Matching a chosen density within crystals that contain tungsten

Runs with PBE in VASP 6.6.1 are made on 10 crystals that contain tungsten, one candidate at a time, to find one with a density of 6.99 g/cm³ to within 0.50 g/cm³. The mean atomic mass of every candidate is already known and is listed below.

```
candidate  structure  mean atomic mass (u)
NiPtW2          Pmmm                155.36
Nb2WMo          Pmm2                116.40
ZrWGe           P3m1                115.90
TaW2MoC4        Pmm2                 86.58
WO3           P2_1/c                 57.96
TaW4            R-3m                183.26
ZrWO4F2         Pmmm                 47.13
ZrVWC2           R3m                 70.01
LiNbWO6           R3                 42.19
Ca2CrWO8       I-4m2                 37.00
```

For crystals that contain tungsten, earlier data show a higher density mostly accompanying a higher mean atomic mass. That trend informs which candidate comes next.

1. Starting with TaW4: 18.45 g/cm³.
2. Since that is too high, ZrVWC2 is run next for its lower mean atomic mass (70.01 u). It gives 9.44 g/cm³.
3. The last two results, joined by a straight line, point to a mean atomic mass of about 39.22 u. Running Ca2CrWO8 (37.00 u), the nearest remaining, gives 4.12 g/cm³.
4. On a straight line through the last two results, the target would lie at a mean atomic mass of roughly 54.81 u. Among the remaining candidates WO3 comes closest, with 57.96 u. It gives 6.71 g/cm³.

This is the crystal we were looking for, so the search stops here.